## Which of the films that contain scandium has the band gap we want?

Using PBEsol in VASP 6.6.1, I calculate the band gap of 15 films that contain scandium one by one until one comes to 3.55 eV, within 0.10 eV. Before starting, I list the mean nearest-neighbour distance of the candidates, which earlier calculations have already provided.

```
candidate        crystal structure                    film  mean nearest-neighbour distance (Å)
Sc2O3(0001)                  P-3m1                  11.1 Å                               2.1053
ScAuSi(11-20)                P-6m2                   4.2 Å                               2.6010
YSc2In3N6(100)                C2/m                   7.0 Å                               2.2499
ScGa2N3(10-10)                   –  8 Å, Sc at the surface                               1.9459
LaScO3(001)                   Pnma                  11.3 Å                               2.1166
YSc4N5(100)                   C2/m                   4.6 Å                               2.0208
Sc3Al2N5(110)               I4/mmm                   4.3 Å                               2.0462
Sc2InN3(010)                  Immm                   4.5 Å                               2.1860
ScBi(001)                rock salt                  11.9 Å                               2.9346
ScHf5(10-10)                 P-62m                  19.1 Å                               3.0429
YScInN3(010)                  Imm2                   7.0 Å                               2.2747
ScAlN2(11-20)                 P3m1                   8.3 Å                               1.9022
Y2ScS3(001)                      –   8 Å, Y at the surface                               2.5654
ScGaO3(100)                   C2/m                  18.8 Å                               1.8859
Sc3AlIn2N6(100)               C2/m                   9.5 Å                               2.1293
```

To pick candidates, I rely on what earlier results show for films that contain scandium: those with a larger mean nearest-neighbour distance mostly have a smaller band gap. For ScBi(001), the first candidate, I get a band gap of 0.00 eV. Since the value is too low, I move to YSc4N5(100), whose mean nearest-neighbour distance is smaller at 2.0208 Å. The result is 0.00 eV. This is too low, so I take a crystal with a smaller mean nearest-neighbour distance next: ScGaO3(100), whose mean nearest-neighbour distance is 1.8859 Å. It gives 3.49 eV. It matches the target of 3.55 eV within the tolerance, so this is the crystal I was looking for.